The biaxial strain in the (001) plane required for the band gap of La2ScAlO6 (I4/m) to reach 3.76 eV, within a tolerance of 0.01 eV, is located by a series of PBE runs in Quantum ESPRESSO 7.5. All calculations were carried out on structures previously relaxed with r2SCAN. Only the settings 0, +1, +2 and +3 % were accessible to the calculations.

The search is started at 0 %, where 3.55 eV is obtained. The value from the first run at an extreme setting was found to be too low, which left settings on one side only. +2 % was taken next and gave 3.72 eV.

The previous step brought the value closer to the target without reaching it. Continuing to +3 % gives 3.76 eV. With this value, the target of 3.76 eV is reached within the tolerance after three runs, and the search was stopped.